This search looks for the biaxial strain in the (001) plane that brings the density of Y6ScInN8 (C2/m) to 6.00 g/cm³ (tolerance 0.01 g/cm³). Calculations use PET-OMat-S in UPET 0.3.1. The available settings are limited to -1, 0, +1 and +2 %, and the answer must be sought among these.

At +2 % the first run comes out at 5.75 g/cm³.

The value so far is too low. Since stretching a crystal usually lowers its density, the next run uses +1 %, which gives 5.84 g/cm³.

Going by a linear estimate, about -0.8 %. The nearest setting is -1 %, giving 6.01 g/cm³.

This falls within the tolerance of the target, and the search ends after three runs.

All runs so far, in the order we ran them:

| strain (%) | density (g/cm³) |
|---|---|
| 2 | 5.75 |
| 1 | 5.84 |
| -1 | 6.01 |